We searched 11 crystals that contain nitrogen for one with a Young's modulus of 213.94 GPa, within 10.00 GPa. Each candidate was calculated in turn with PET-OMAD-S+D3(BJ) in UPET.

Earlier calculations provide the volume per atom for all candidates. The table lists them.

| candidate | volume per atom (Å³) |
|---|---|
| Hf3Si3N8 (P-6) | 13.15 |
| AlN (NiAs type) | 8.30 |
| ScAl3B4N8 (Pm) | 8.55 |
| ScGa5N6 (P3m1) | 11.62 |
| YInB2N4 (R3m) | 10.64 |
| GaBAsN (P-6m2) | 15.31 |
| ScAl2InN4 (P-42m) | 12.27 |
| Sc2Al3InN6 (Amm2) | 9.89 |
| Al4GaInN6 (R3) | 11.17 |
| Y2Al3In3N8 (R-3m) | 11.12 |
| Zn2BrN (P3m1) | 16.78 |

Among crystals that contain nitrogen, a larger volume per atom mostly goes with a lower Young's modulus, according to earlier results. This trend guided the search.

AlN was calculated first. It gives 484.84 GPa. The result exceeds the target. ScAl2InN4, with its larger volume per atom of 12.27 Å³, gives 186.80 GPa. A straight line through the last two results points to a volume per atom near 11.91 Å³. The nearest candidate left is ScGa5N6 (11.62 Å³), and it gives 201.56 GPa. A linear estimate places the target near a volume per atom of 11.07 Å³. The closest remaining candidate is Y2Al3In3N8, with 11.12 Å³, which gives 275.52 GPa. The value is too high. The next candidate, Al4GaInN6, has a larger volume per atom of 11.17 Å³ and gives 243.58 GPa. The search ended without a match. From the results so far and the search rule, the wanted crystal should have a volume per atom between 11.17 Å³ and 11.62 Å³. None of the untried candidates lies in this range. The closest result was that of ScGa5N6, with 201.56 GPa.